At which strain along [100] under uniaxial stress does the energy above the undeformed crystal of KSc2AgO4 (C2/m) equal 1.17 meV/atom, within 0.08 meV/atom? Calculations with PBEsol in Quantum ESPRESSO settle it. Only -3, -1.5, +1.5 and +3 % can be used. Other settings are not available for runs.

First run: at +1.5 %, the value is 0.32 meV/atom.

The result lies below the target. A second setting is needed to see the trend. At +3 %, the value is 1.14 meV/atom.

The result meets the target of 1.17 meV/atom within the tolerance. The search stops after two runs.